# Looking through crystals of space group Pmn2_1 that contain antimony for a suitable density

The question here is which of 9 crystals of space group Pmn2_1 that contain antimony has a density of 4.944 g/cm³, within 0.200 g/cm³. The density is calculated one candidate at a time with PBEsol in VASP 6.6.1.

The mean atomic mass of each candidate is already known and is listed in the table below.

| candidate | mean atomic mass (u) |
|---|---|
| InPd2Sb | 112 |
| In2SbAs | 107 |
| Al2SbAs | 63 |
| FeSbI | 102 |
| AgSbF4 | 51 |
| NbCo2SbS2 | 66 |
| Cr2SbAs | 75 |
| InPt2Sb | 157 |
| InNi2Sb | 88 |

Among crystals of space group Pmn2_1 that contain antimony, a higher mean atomic mass has mostly been found together with a higher density in earlier results, so this helped decide which candidate to try next.

Starting with InPd2Sb, the density comes out as 9.823 g/cm³. This is too high, so the next candidate has a lower mean atomic mass: Al2SbAs, with 63 u. It gives 4.011 g/cm³. A linear estimate points to a mean atomic mass of about 71 u. Among the remaining crystals, Cr2SbAs is closest (75 u). For it, 7.372 g/cm³ is found. A straight line through the two latest results points to a mean atomic mass near 66 u. The remaining candidate closest to this is NbCo2SbS2 (66 u). The calculation yields 6.907 g/cm³. At this point the search has to end. The results so far, read together with the rule we followed, point to a mean atomic mass somewhere between 63 u and 66 u, but there is no candidate left to try in that interval. Of the four runs, the one for Al2SbAs came nearest, giving 4.011 g/cm³.